The problem is to find the pressure at which the longitudinal speed of sound of SiC (wurtzite) reaches 12.268 km/s, within 0.010 km/s. Calculations with PBEsol in VASP are used to answer it. Only the settings 0, 2, 4 and 6 GPa may be used for runs. Intermediate values are not accessible.

We begin at 0 GPa, which yields 12.070 km/s.

The first run was placed at one end of the range of settings, and its result came out too low. Only settings on one side are left to try, so the search moves to 2 GPa, which gives 12.139 km/s.

A straight line through the last two runs reaches the target at about 5.7 GPa. The nearest available setting is 6 GPa, which gives 12.269 km/s.

This lies within the tolerance of the target, and the search ends here after three runs.